## GaN (zinc blende): the share of Ga replaced by In that gives a chosen shear modulus

This section asks which share of Ga replaced by In gives GaN (zinc blende) a shear modulus of 112 GPa, within 3 GPa, and answers it with PET-MAD-S 1.6 calculations in UPET. Calculations can be done at 0, 25, 50, 75 and 100 % and at no other setting.

A first calculation at 25 % yields 92 GPa. Too low as it stands, the result leaves the direction open, so a second run is made at 0 %, giving 110 GPa. The result lies close enough to 112 GPa, so the search stops after two runs.